The workflow calculates the electron affinity of 9 films with (11-20) faces, one at a time. It stops when a result lies within 0.05 eV of 3.53 eV. The calculations use RPBE in SIESTA 5.4.2. Before these calculations, the structures had been relaxed with PBEsol.

Earlier calculations give the band gap for every candidate. They are listed below.

```
candidate          crystal structure   film  band gap (eV)
MgCd3Se3S(11-20)                 R3m  6.4 Å           2.13
Cd3Se2S(11-20)                 P-3m1  3.9 Å           1.17
Ga4InSb5(11-20)                  R3m  8.8 Å           0.74
TaCuO3(11-20)                   R-3c  7.8 Å           1.40
Li2AlAuAs2(11-20)                R3m  4.3 Å           1.87
Al5AsP2N2(11-20)                 R3m  7.1 Å           1.38
ZnSiN2(11-20)                   R-3m  5.6 Å           1.45
LaLuY2O6(11-20)                 P3m1  5.5 Å           3.07
LiGaTe2(11-20)                   R3m  8.7 Å           1.21
```

Earlier results for films with (11-20) faces show that those with a larger band gap mostly have a smaller electron affinity. This guides the choice of candidates.

The search starts with Li2AlAuAs2(11-20). The result is 2.54 eV. The value falls short of the target. A crystal with a smaller band gap is chosen next: LiGaTe2(11-20), at 1.21 eV. It gives 3.87 eV. From the two latest results, a linear estimate puts the target at a band gap of 1.38 eV. The next candidate is Al5AsP2N2(11-20), whose band gap is 1.38 eV. The calculation gives 3.64 eV. The last two results define a straight line in band gap. This line meets the target near 1.46 eV. ZnSiN2(11-20) is nearest to that, at 1.45 eV, and gives 3.50 eV. This is the crystal the search was looking for. It was found after four runs.